A target band gap among crystals that contain indium

The task is to find, among 11 crystals that contain indium, one with a band gap of 0.33 eV, give or take 0.04 eV. Each candidate is calculated in turn with r2SCAN in VASP. These calculations start from structures relaxed with PBEsol. Each candidate comes with a known mean atomic mass:

| candidate | structure | mean atomic mass (u) |
|---|---|---|
| AlGaIn2As4 | R3m | 78 |
| InAs | wurtzite | 95 |
| Na2ScInF6 | Fm-3m | 32 |
| Ce3In | Cu3Au type | 134 |
| InBi | zinc blende | 162 |
| In4N3Cl3 | Cm | 61 |
| InCdTeSe | P4/mmm | 108 |
| Al2GaInSbAs3 | P1 | 73 |
| In2PN | R-3m | 69 |
| AlGaIn4As6 | Cm | 84 |
| Y2Mg3In3 | P-6m2 | 74 |

Among crystals that contain indium, a higher mean atomic mass usually goes with a smaller band gap. The search uses this as a guide.

The first calculation is for Ce3In. It yields 0.00 eV.

This is below the target. A candidate with a lower mean atomic mass should help, and InAs has one, at 95 u. Its result is 0.18 eV.

A linear estimate from the last two results points to a mean atomic mass near 62 u. The closest remaining candidate is In4N3Cl3, with 61 u. Its result is 0.34 eV.

It lies within the tolerance, so this is the crystal that was sought. The search took three runs.